For BaTiO3 (Amm2), which shear strain between [010] and [100] gives a minimum direct gap of 3.03 eV, within 0.01 eV? Each run is an r2SCAN calculation in the unnamed code. Runs can be made only at 0, +1.5, +3 and +4.5 %. Settings in between cannot be run.

The first run is at 0 %. It gives 3.09 eV. A value that is too high at an end setting leaves one direction open. The search takes that direction. +3 % gives 3.03 eV. That meets the tolerance, and the search stops after two runs.